At which share of N replaced by S does the lattice parameter a of NbMoN2 (Imm2) come to 2.89 Å, within a tolerance of 0.01 Å? Calculations with SevenNet-l3i5, carried out in SevenNet 0.13.0, are used to answer this. Runs were possible at 0, 6.25, 12.5 and 25 % only, and the discussion below is confined to these settings.

A first run is made at 6.25 %, yielding 2.91 Å. This value is above the target, and a single run does not reveal in which direction the setting should change. A second calculation is therefore made at 12.5 %, giving 2.92 Å. The previous step took the value further from the target. Reversing direction, a run at 0 % yields 2.89 Å. As this value is within the tolerance of the target, the search is concluded, having required three runs in total.